Dependence of the volume per atom of Y6ScInN8 (C2/m) on strain along [100] under uniaxial stress

Calculations with VASP 6.6.1 at the r2SCAN level are used to find the strain along [100] under uniaxial stress at which Y6ScInN8 (C2/m) has a volume per atom of 14.431 Å³ ± 0.020 Å³. Runs exist for 0, +1.5, +3 and +4.5 % only. Other settings are not covered.

A first calculation at 0 % gives 14.011 Å³. +1.5 % is chosen next. The value so far is too low, and stretching a crystal usually gives it more volume. The run with +1.5 % gives 14.142 Å³.

Fitting a straight line to the last two results puts the target near +4.8 %. The run at +4.5 %, the closest available setting, gives 14.420 Å³. The result matches 14.431 Å³ within the tolerance. The search ends after three runs.